## Finding the strain along [0001] under uniaxial stress that gives GaAlAs2 (R3m) the wanted uniaxial stress

At which strain along [0001] under uniaxial stress does GaAlAs2 (R3m) have a uniaxial stress of -0.477 GPa? We accept a deviation of 0.100 GPa. The calculations use CHGNet 0.3.0 in the chgnet package. You can run the calculation at -3, -1.5, +1.5 and +3 %, but at no other setting.

At -3 %, the first run gives -0.872 GPa.

With -1.5 % we get -0.518 GPa. We chose this setting because the last value was too low and more stretching needs more tensile stress. This lies within the tolerance. The search took two runs.